## Screening crystals of space group P3m1 for a chosen value of the maximum zone-centre phonon frequency without LO shift

Among 12 crystals of space group P3m1, the aim is to find one with a maximum zone-centre phonon frequency without LO shift of 915.83 cm⁻¹, within 20.00 cm⁻¹, calculating one candidate at a time with PET-OMat-S in UPET. For each candidate, the mean nearest-neighbour distance is already known from earlier calculations and is given in the following table.

| candidate | mean nearest-neighbour distance (Å) |
|---|---|
| InBPN | 1.826 |
| CuAg2Ru | 2.685 |
| Mg3HgTe3S | 2.692 |
| Hg6TeSeS4 | 2.622 |
| Y3Sc2GaN6 | 2.321 |
| AlGa2AsP2 | 2.397 |
| CsNaNbSe2 | 2.891 |
| FeRhBiAs | 2.572 |
| Fe2NiPt | 2.545 |
| In3CoCu | 2.650 |
| YScIn4As5N | 2.557 |
| NaBiTe2 | 2.975 |

The choice of the next candidate draws on earlier results for crystals of space group P3m1: there, a larger mean nearest-neighbour distance mostly accompanies a lower maximum zone-centre phonon frequency without LO shift.

Starting with Mg3HgTe3S, the calculation gives 347.82 cm⁻¹. The result is too low, so the next candidate should have a smaller mean nearest-neighbour distance: InBPN, at 1.826 Å, which gives 921.84 cm⁻¹. The tolerance is satisfied, which identifies this crystal as the one the search was looking for.